**Mg2AsCl (P3m1): finding the biaxial strain in the (0001) plane that gives the wanted mean nearest-neighbour distance**

We want the mean nearest-neighbour distance of Mg2AsCl (P3m1) to be 2.5585 Å, give or take 0.0020 Å. The setting we change is the biaxial strain in the (0001) plane. Each run is a PBE+D3(BJ) calculation in SIESTA. Keep the available settings in mind. They are -2.4, -1.2, 0, +1.2 and +2.4 %, and nothing in between.

At 0 %, the first run gives 2.5412 Å. The last value was too low. Since stretching a crystal usually moves its atoms apart, the right move is toward +2.4 %. The result there is 2.5572 Å. That is within the tolerance, so the search stops here.